We search 10 crystals that contain selenium for a minimum direct gap of 0.51 eV, within 0.05 eV, calculating one candidate at a time with PBE in Quantum ESPRESSO 7.5.

The mean atomic mass of each candidate is already known and is listed below.

| candidate | structure | mean atomic mass (u) |
|---|---|---|
| NaLiNb2Se6 | R3 | 68.96 |
| Al2SeS | Pmn2_1 | 41.25 |
| Ge3PbSe2S2 | Imm2 | 80.89 |
| Sc2AlGaSe6 | R3 | 66.04 |
| ZnSe2 | Pa-3 | 74.44 |
| Pb3Se2S | P-3m1 | 135.27 |
| Mg2Cd2TeSe3 | Pmm2 | 79.74 |
| Mg4ZnSe5 | I4/m | 55.75 |
| Mg3ZnTe3Se | R3m | 75.01 |
| Pb3SeS2 | Imm2 | 127.45 |

For crystals that contain selenium, earlier results indicate that the minimum direct gap is mostly smaller where the mean atomic mass is higher. The choice of candidates follows this. A first calculation for Al2SeS gives 1.80 eV. The result exceeds the target. The next candidate therefore has a higher mean atomic mass: Pb3SeS2 (127.45 u), which gives 0.48 eV. With a result inside the tolerance, this is the crystal sought, found after two runs.